Finding the strain along [110] under uniaxial stress that gives PbS (rock salt) the wanted volume per atom

The task is to find the strain along [110] under uniaxial stress at which the volume per atom of PbS (rock salt) reaches 27.008 Å³, within 0.020 Å³. We answer this with PBE calculations in GPAW. Runs can only be done at the following settings: 0, +1.5, +3 and +4.5 %.

At +4.5 %, our first calculation gives 27.458 Å³. We know that stretching a crystal usually gives it more volume. With the current value too high, that points towards +1.5 %, and the run there gives 27.153 Å³.

Drawing a straight line through the last two results, the target lies near +0.1 %. The nearest available setting, 0 %, gives 26.997 Å³. This value is close enough to the target, and we stop after three runs.